The task is to find the biaxial strain in the (001) plane that brings the maximum zone-centre phonon frequency without LO shift of AlInCu2O4 (C2/m) to 710.10 cm⁻¹, within 2.00 cm⁻¹. Each run is a calculation with PBEsol in the unnamed plane-wave code. Calculations are available only at the following settings: -1, -0.5, 0, +0.5 and +1 %.

The first setting is 0 %. It gives 705.31 cm⁻¹. The value is too low, but one run gives no direction. A further run at +0.5 % is needed. It yields 696.72 cm⁻¹. A straight line through the last two runs reaches the target at about -0.28 %. The nearest available setting is -0.5 %. It gives 713.82 cm⁻¹. The target of 710.10 cm⁻¹ falls between the results of -0.5 % and 0 %, which are adjacent settings. Both miss the tolerance. We therefore report -0.5 % as the closest, with 713.82 cm⁻¹. A linear estimate gives about -0.28 % for the target.

The following table summarises the runs. The order is that in which they were carried out.

| strain (%) | max. phonon at Γ, no LO shift (cm⁻¹) |
|---|---|
| 0 | 705.31 |
| 0.5 | 696.72 |
| -0.5 | 713.82 |